## Screening sheets that contain hafnium by ionisation energy

Which of 9 sheets that contain hafnium has an ionisation energy of 5.94 eV, within 0.03 eV? We calculate the ionisation energy for one candidate at a time with LDA in SIESTA. The structures were relaxed beforehand with r2SCAN+D3(BJ). The band gap of every candidate is known from earlier calculations. The table lists them.

```
candidate           form  band gap (eV)
Zr2HfTiSe8  single layer           0.17
ZrHfS4          3 layers           0.98
Hf4TiSe10   single layer           0.15
ZrHf2TiSe8      2 layers           0.16
HfSeS           5 layers           0.50
ZrHf4Se10   single layer           0.56
ZrHfTiS6        2 layers           0.59
Zr2Hf3SeS9  single layer           0.94
Zr2HfSnS8       2 layers           0.73
```

Earlier results for sheets that contain hafnium link the two properties: a larger band gap usually means a higher ionisation energy. We use this to choose.

Starting with ZrHf2TiSe8, we obtain 5.76 eV. The value is too low. Next comes Zr2HfTiSe8, whose band gap is larger, at 0.17 eV. It gives 5.78 eV. This lies below the target. We move to a larger band gap and pick HfSeS (0.50 eV). It gives 5.92 eV. That matches the target of 5.94 eV. The search ends here.